This experiment searches 8 crystals that contain arsenic for a minimum direct gap of 0.59 eV, with a tolerance of 0.05 eV. The minimum direct gap of each candidate is obtained separately with WC in GPAW 26.7.0. Before these calculations, all structures were relaxed with r2SCAN. The mean atomic mass of each candidate is already known and is listed below.

| candidate | mean atomic mass (u) |
|---|---|
| Al3As2P (Imm2) | 43.63 |
| Ga3In3AsP5 (P3m1) | 65.29 |
| Al3SbAs2 (Cm) | 58.76 |
| SrZn2As2 (P-3m1) | 73.64 |
| Rb3Ag3As2 (R-3m) | 91.23 |
| Al5AsP4 (Cm) | 33.37 |
| MgGeAsP (I2_12_12_1) | 50.71 |
| BAs (wurtzite) | 42.87 |

For crystals that contain arsenic, previous results show that the minimum direct gap is mostly smaller where the mean atomic mass is higher. The next candidate is chosen with this in mind.

The search starts with Al5AsP4, which gives 1.68 eV. This is too high, so a crystal with a higher mean atomic mass is taken next: Ga3In3AsP5, with 65.29 u. It gives 0.52 eV. On a linear estimate the target corresponds to a mean atomic mass of about 63.36 u. Among those left, Al3SbAs2 lies closest with 58.76 u. Its result is 1.00 eV. After three runs, the search was stopped. The selection rule, applied to the data collected, places the required mean atomic mass between 58.76 u and 65.29 u. No untried candidate lies within these bounds. Nearest result: Ga3In3AsP5, with 0.52 eV.